At which biaxial strain in the (0001) plane does the band gap of BN (P6_3/mmc) reach 4.045 eV, within 0.010 eV? Calculations with LDA in GPAW answer this. The available runs use -2.4, -1.2, 0, +1.2 and +2.4 %, and nothing lies in between.

We start at +2.4 % and obtain 3.877 eV.

The search starts at the end of the available range, but the value there is too low. As a result, every remaining candidate lies on one side, and +1.2 % comes next. It yields 3.935 eV.

Drawing a straight line through the last two results, we expect the target at about -1.1 %. The closest setting we can use is -1.2 %, which yields 4.048 eV.

The search ends here, since the result matches 4.045 eV within the tolerance.

The table lists each of these runs in turn, from first to last.

| strain (%) | band gap (eV) |
|---|---|
| 2.4 | 3.877 |
| 1.2 | 3.935 |
| -1.2 | 4.048 |